A target formation energy and where to find it among crystals of space group P4/mmm

Among 14 crystals of space group P4/mmm, one is sought whose formation energy is -1.8540 eV/atom within 0.0700 eV/atom. Calculations with PBE in VASP are run on one candidate after another. The mean atomic mass of every candidate is already known and listed below.

| candidate | mean atomic mass (u) |
|---|---|
| Fe2CoPd | 69.3 |
| ZnSnPF | 58.5 |
| MnFePt2 | 125.2 |
| Sr2ZrIrO6 | 55.5 |
| ZrNbRu2 | 96.6 |
| Li2MgSb | 40.0 |
| V2FePd | 66.0 |
| Y2InPdGe4 | 86.2 |
| CrPbO2 | 72.8 |
| RhRe | 144.6 |
| BaHfFe2O6 | 52.4 |
| Zn2NiPd | 74.0 |
| GePb3Se4 | 126.3 |
| AlFeBi2O6 | 59.7 |

In earlier results for crystals of space group P4/mmm, the formation energy was mostly higher where the mean atomic mass was higher. This helps decide which candidate to try.

1. The first candidate is ZrNbRu2. Its formation energy comes out at -0.4096 eV/atom.
2. The last result sits above the target. Next comes BaHfFe2O6, with its lower mean atomic mass of 52.4 u, and it gives -1.9027 eV/atom.

That fits the target of -1.8540 eV/atom. The crystal is found after two runs.